Which pressure gives MgGa2O4 (spinel) the wanted mean nearest-neighbour distance

Finding the pressure at which the mean nearest-neighbour distance of MgGa2O4 (spinel) is 2.007 Å, within 0.002 Å, took several GFN1-xTB calculations in tblite 0.8.0, which I describe below. I should add that I can only run the calculations at 0, 1.5, 3 and 6 GPa and at nothing in between.

My starting point was 1.5 GPa, and the result there was 1.996 Å. The value so far was too low, and since pressure usually brings the atoms closer together, the next setting had to lie on the side that corrects this. I chose 0 GPa, which gave 2.008 Å.

Since this lies within the tolerance, the search was complete after two runs. Exactly 2.007 Å would lie at about 0.12 GPa, going by an interpolation between the runs.